At which pressure does V2RuMo (Heusler) reach a lattice parameter a of 5.9999 Å, within 0.0020 Å? We answer that by running WC calculations in SIESTA. Keep in mind that the choices are 0, 1.5, 3, 4.5 and 6 GPa. We can't do a run at any other setting.

The first run, at 0 GPa, gives 6.0220 Å. The value so far is too high, and we know that pressure usually shortens the lattice parameters. That points us to 1.5 GPa, which gives 6.0106 Å. A linear estimate based on the last two runs says about 2.9 GPa. The nearest setting we have is 3 GPa, giving 5.9991 Å. That's within the tolerance of the target, so we can stop here.